### Searching among crystals of space group P4_2/mnm for a wanted band gap

We search 8 crystals of space group P4_2/mnm for a band gap of 9.24 eV, within 0.10 eV, running HSE06 in VASP for one candidate at a time.

The table below lists the formation energy for each candidate, taken from earlier calculations.

| candidate | formation energy (eV/atom) |
|---|---|
| ZnS | -0.90 |
| In3Ru | -0.29 |
| BeS | -1.12 |
| MgS | -1.53 |
| CdS | -0.71 |
| Ta2ZnO6 | -2.67 |
| BeO | -2.89 |
| In3Os | -0.11 |

Earlier results for crystals of space group P4_2/mnm show that those with a higher formation energy mostly have a smaller band gap. We use this to guide the choice.

First up is MgS, which gives 4.51 eV.

Because the result is too low, BeO is calculated next. Its formation energy of -2.89 eV/atom is lower, and it yields 9.20 eV.

This is the crystal we were looking for, so the search ends here.